A target c-axis Drude plasma energy among crystals that contain palladium

I searched 12 crystals that contain palladium for a c-axis Drude plasma energy of 7.7 eV, allowing 0.2 eV either way, calculating one candidate at a time with r2SCAN in VASP. Earlier calculations give the volume per atom for all candidates. I list them below.

| candidate | volume per atom (Å³) |
|---|---|
| Pd4SiGe (P4/mmm) | 15.9 |
| AgPd2Sn (P-6m2) | 19.6 |
| AuPd2SnSb (P3m1) | 19.9 |
| PdIr (P4/mmm) | 14.5 |
| InAuPd2Sn (P3m1) | 19.4 |
| PdRh (P4/mmm) | 14.4 |
| TaPd2 (I4/mmm) | 15.8 |
| Au5Pd (R32) | 17.1 |
| AlCuPd2 (I4/mmm) | 13.6 |
| LaPd2 (P6/mmm) | 22.6 |
| AgPd2Sn (P4/mmm) | 16.9 |
| Pd2W (I4/mmm) | 15.1 |

Among crystals that contain palladium, the earlier calculations mostly pair a larger volume per atom with a lower c-axis Drude plasma energy. I applied this rule only to crystals that contain palladium when choosing the next candidate. I calculated Pd2W first. The result was 2.0 eV. Since the result was too low, the next candidate needed a smaller volume per atom. I chose AlCuPd2, with 13.6 Å³, and got 8.9 eV. Following a straight line through the last two results leads to a volume per atom of about 13.9 Å³. I ran PdRh, the nearest remaining candidate at 14.4 Å³, and obtained 7.8 eV. With this result within the tolerance, the search is over after three runs, and this is the crystal I was after.